We calculate the maximum zone-centre phonon frequency without LO shift of 13 crystals of space group I-4m2 that contain germanium one by one with SevenNet-l3i5 in SevenNet until one reaches 304 cm⁻¹ within 30 cm⁻¹. We start from the known mean atomic mass of the candidates, listed below.

| candidate | mean atomic mass (u) |
|---|---|
| GeSb2Te2Se2 | 104.18 |
| NbAlSiGeO8 | 29.05 |
| GeSb2Se4 | 90.29 |
| Ge4Sn | 81.85 |
| ZrHfGe2O8 | 45.25 |
| HfSi2GeO8 | 36.27 |
| NdFeCoGe2 | 80.86 |
| GeSb2S4 | 63.48 |
| Si2Ge3Sn | 65.46 |
| Sc2GeTe4 | 96.13 |
| InGeSbS4 | 62.49 |
| Si3GeSn2 | 65.72 |
| Si2Ge3Pb | 80.21 |

For crystals of space group I-4m2 that contain germanium, earlier results link a higher mean atomic mass to a mostly lower maximum zone-centre phonon frequency without LO shift, and the search relies on this link.

For the first candidate, Sc2GeTe4, the calculation yields 183 cm⁻¹. The result is too low. A lower mean atomic mass points to GeSb2Se4, with 90.29 u, and the calculation gives 144 cm⁻¹. The result for GeSb2Se4 moves away from the target, against the rule of thumb, so the mean atomic mass does not decide the matter on its own. To bring the result up, we take a crystal with a lower mean atomic mass, namely NdFeCoGe2 at 80.86 u. Its result is 283 cm⁻¹. The result matches the target within the tolerance, which identifies this crystal as the one sought.